Search over strain along [111] under uniaxial stress for a chosen uniaxial stress in CaO (rock salt)

The question is which strain along [111] under uniaxial stress gives CaO (rock salt) a uniaxial stress of −1.4 GPa, within 0.2 GPa. It is answered by calculations with rigid-ion Morse, carried out in LAMMPS. Calculations are available only at the following settings: -1.6, -0.8, +0.8 and +1.6 %.

A first calculation at −0.8 % gives −1.0 GPa. The next run uses −1.6 % and gives −1.9 GPa. This choice follows from the value so far being too high, since more stretching needs more tensile stress. No setting meets the tolerance. The neighbouring settings −1.6 % and −0.8 % give results on either side of the target of −1.4 GPa, but neither is close enough. The nearer is −0.8 %, at −1.0 GPa, and linear interpolation between the two places the target at about −1.16 %.